The question is which of the 15 crystals of three elements reaches a band gap of 3.24 eV within 0.30 eV. Each candidate gets its own calculation with revPBE in FLEUR. All calculations start from structures relaxed with PBE. For all candidates the mean atomic mass is known in advance.

```json
[
  {"candidate": "LaNi2P2", "structure": "I4/mmm", "mean atomic mass (u)": 64},
  {"candidate": "Zr2AlN", "structure": "P6_3/mmc", "mean atomic mass (u)": 56},
  {"candidate": "HfTiN", "structure": "Pmn2_1", "mean atomic mass (u)": 80},
  {"candidate": "CsMgF3", "structure": "cubic perovskite", "mean atomic mass (u)": 43},
  {"candidate": "GaInO3", "structure": "R32", "mean atomic mass (u)": 47},
  {"candidate": "HfGeO4", "structure": "P-4m2", "mean atomic mass (u)": 53},
  {"candidate": "MgSnN2", "structure": "P-4m2", "mean atomic mass (u)": 43},
  {"candidate": "SrTiO3", "structure": "I4/mcm", "mean atomic mass (u)": 37},
  {"candidate": "Mg3ZnO4", "structure": "Pm-3m", "mean atomic mass (u)": 25},
  {"candidate": "Cd2HgTe3", "structure": "Imm2", "mean atomic mass (u)": 135},
  {"candidate": "ScTaB4", "structure": "Pmmm", "mean atomic mass (u)": 45},
  {"candidate": "In3CoCu", "structure": "P3m1", "mean atomic mass (u)": 93},
  {"candidate": "CaMgF4", "structure": "I4_1md", "mean atomic mass (u)": 23},
  {"candidate": "InAgSn", "structure": "Cm", "mean atomic mass (u)": 114},
  {"candidate": "ZnSnO2", "structure": "P-6m2", "mean atomic mass (u)": 54}
]
```

In crystals of three elements, mean atomic mass and band gap mostly move in opposite directions, according to earlier results. So a higher mean atomic mass points to a smaller band gap. This guides the choice.

The first candidate is HfGeO4. Its band gap comes out at 1.03 eV. The value is too low. So the next pick is CaMgF4, whose mean atomic mass is lower, at 23 u. It gives 6.86 eV. The value is too high. So the next pick is GaInO3, whose mean atomic mass is higher, at 47 u. It gives 1.47 eV. A straight line through the last two results puts the target at a mean atomic mass of about 39 u. Of the candidates left, SrTiO3 is closest, at 37 u. It gives 1.93 eV. This is below the target. A candidate with a lower mean atomic mass is needed, and Mg3ZnO4 (25 u) is chosen. It gives 2.22 eV. The search ends without a match. The results so far and the rule behind the search put the wanted mean atomic mass between 23 u and 25 u. No untried candidate falls in that range. The closest result was for Mg3ZnO4, at 2.22 eV.